**Which strain along [111] under uniaxial stress gives C (diamond) the volume per atom I want**

The question here is which strain along [111] under uniaxial stress gives C (diamond) a volume per atom of 5.56 Å³, within 0.01 Å³. I calculated it with non-SCC DFTB in DFTB+ 25.1. The only settings available for runs are -2.4, -1.2, 0, +1.2 and +2.4 %.

First run: 0 %, result 5.68 Å³.

The result so far is too high. Since stretching a crystal usually gives it more volume, I moved to -2.4 %, which gives 5.56 Å³. The target of 5.56 Å³ is met within the tolerance, and the search stops.